### Tuning the volume per atom of Sc2O3 (R-3c) by share of Sc replaced by Ga

My aim in this section is to find the share of Sc replaced by Ga at which Sc2O3 (R-3c) attains a volume per atom of 11.9 Å³, to within 0.1 Å³. The calculations were done with PBE, using VASP. Calculations are available only at the following settings: 0, 25, 50, 75 and 100 %.

The first run, at 75 %, gives 10.6 Å³. That is too low, but from one point alone I cannot tell which direction raises it. I therefore tried 100 % and obtained 10.1 Å³. On a linear estimate from the last two runs, the target lies at about 10 %. The next run was therefore at 0 %, which is as close as the settings allow, and it gives 12.0 Å³. That is close enough to 11.9 Å³, and the search is complete.